# Locating the pressure that yields a desired mean nearest-neighbour distance for InP (wurtzite)

At which pressure does the mean nearest-neighbour distance of InP (wurtzite) reach 2.537 Å, within 0.001 Å? We answer this with PET-MAD-S 1.6 calculations in UPET. Calculations are available only at 0, 0.5, 1 and 1.5 GPa.

The first run, at 0 GPa, gives 2.555 Å. 1 GPa is chosen next because the value is too high and pressure usually brings the atoms closer together. This run gives 2.543 Å. Drawing a straight line through the last two results points to about 1.50 GPa. The run at 1.5 GPa, closest to this, gives 2.537 Å. The result is close enough to the target of 2.537 Å, so no further runs are needed.